**Reaching a target density in Zr2Ge2TeO (P4mm) by adjusting the pressure**

We want to find the pressure at which Zr2Ge2TeO (P4mm) has a density of 7.26 g/cm³, give or take 0.03 g/cm³. To find it, we run MACE-MPA-0 calculations in MACE 0.3.16. The available settings are limited to 0, 2.5, 5, 7.5 and 10 GPa.

At 2.5 GPa, the first calculation yields 7.14 g/cm³. Our current value is too low, and pressure raises the density. The search therefore moves to 7.5 GPa, which gives 7.39 g/cm³. A straight line through the last two runs reaches the target at about 4.9 GPa. The nearest setting available is 5 GPa, which gives 7.27 g/cm³. This is close enough to the target, and no further runs are needed.